Out of 13 crystals of four elements, which one has a minimum direct gap of 1.144 eV, to within 0.090 eV? I calculated the candidates one by one with LDA in Quantum ESPRESSO.

For each candidate we already have the formation energy from earlier calculations:

```
candidate           formation energy (eV/atom)
K2WGeF12 (Cmmm)                          -2.93
Li2NbBiO6 (R-3)                          -2.17
In7BAs2P6 (Pm)                           -0.11
Cd6Te3SeS2 (Cm)                          -0.46
Cs2Zn3SN2 (P6/mmm)                       -0.25
Y2Al3GaN6 (P3m1)                         -1.34
Cs2Al2Br3F3 (R3m)                        -2.27
Sc2GaInO6 (R3)                           -2.96
Sr2ZrTiO6 (Fm-3m)                        -3.60
Li2TaVO6 (R3)                            -2.81
ScAlIn2N4 (Cmmm)                         -0.85
BeGaAgS3 (P-1)                           -0.66
YScAl2N4 (Pmm2)                          -1.71
```

Among crystals of four elements, the earlier results show a trend: a higher formation energy mostly comes with a smaller minimum direct gap. This tells us where to look.

I started with Li2TaVO6, whose minimum direct gap comes out as 2.445 eV. Too high, so the next choice is Y2Al3GaN6, whose formation energy is higher at -1.34 eV/atom. The result is 1.142 eV. This crystal matches the target within tolerance, which ends the search.